### Finding the strain along [110] under uniaxial stress that gives PbTe (rock salt) a target volume per atom

This entry searches for the strain along [110] under uniaxial stress at which PbTe (rock salt) has a volume per atom of 35.58 Å³, within 0.01 Å³. All runs use PET-OMat-S in UPET 0.3.1. Runs are available only at 0, +0.75, +1.5 and +2.25 %.

The search starts at +1.5 %. The result is 35.65 Å³. So far the value is too high. The search moves to 0 % because stretching a crystal usually gives it more volume. Result: 35.49 Å³. The last two runs, joined by a straight line, point to about +0.84 %. The closest available setting is +0.75 %, which gives 35.57 Å³. That is close enough to 35.58 Å³. Search done after three runs.